The search covers 15 crystals of three elements. The goal is a volume per atom of 12.526 Å³, within 0.800 Å³. One by one, candidates get a MACE-MPA-0 calculation in MACE 0.3.16.

For each candidate, the table shows its known mean atomic mass.

```
candidate         mean atomic mass (u)
VMoN2 (Pmm2)                      43.7
TaVO5 (Cmcm)                      44.6
In3Sb2N (P3m1)                   100.3
Al4CoCu (I422)                    38.4
Yb4S3O (Pm-3m)                   100.5
BaCu2S2 (I4/mmm)                  65.7
Sc2AlN3 (P-3m1)                   26.5
Si5PbN8 (R-3m)                    32.8
Zr2N2O (Pm)                       45.3
Mg2TiB6 (C2/m)                    17.9
PdSeS (P2_13)                     72.5
MgZn4O5 (P6_3mc)                  36.6
In6As5P (Pm)                      91.2
TiSnO4 (Pmma)                     38.4
TaNb2N3 (Cm)                      68.1
```

Among crystals of three elements, a higher mean atomic mass mostly goes with a larger volume per atom, according to earlier results. The search uses this to pick the next candidate.

First up is BaCu2S2, with a volume per atom of 19.774 Å³. To bring the value down, we need a lower mean atomic mass. Al4CoCu has 38.4 u and gives 14.208 Å³. Fitting a straight line to the last two results gives a mean atomic mass of about 30.2 u. So Si5PbN8 is next, at 32.8 u. Its result is 9.639 Å³. A linear estimate puts the ideal mean atomic mass at about 36.3 u. Among those left, MgZn4O5 is nearest with 36.6 u. It gives 12.363 Å³. This is the crystal the search was looking for.